Control of density in CaClF (P4/nmm) by biaxial strain in the (100) plane

At what biaxial strain in the (100) plane does the density of CaClF (P4/nmm) reach 2.964 g/cm³, within 0.007 g/cm³? Calculations with r2SCAN in VASP are used to answer this. Calculations are available only at 0, +1.2, +2.4 and +3.6 %.

The first run, at +3.6 %, gives 2.913 g/cm³. The value so far is too low. Since stretching a crystal usually lowers its density, the next setting is +2.4 %, which gives 2.961 g/cm³. The result lies within the tolerance, so the search stops here.